**AlGa2InSe4 (P3m1): biaxial strain in the (0001) plane required for a target effective electron mass**

For AlGa2InSe4 (P3m1), the biaxial strain in the (0001) plane giving an effective electron mass of 0.245 mₑ within 0.080 mₑ is located with PBE+D4 calculations in CP2K. Structural relaxation was carried out beforehand with PBE+D3(BJ). Calculations are available only at -2, -1, +1 and +2 %.

Starting at -1 %, the result is 0.483 mₑ.

The result is above the target. To find the direction, a second run is made at +1 %, which gives 0.107 mₑ. No setting meets the tolerance. The target 0.245 mₑ lies between the results for the neighbouring settings -1 % and +1 %, and neither is close enough. The closest is +1 %, with 0.107 mₑ. Linear interpolation reaches the target at about +0.3 %.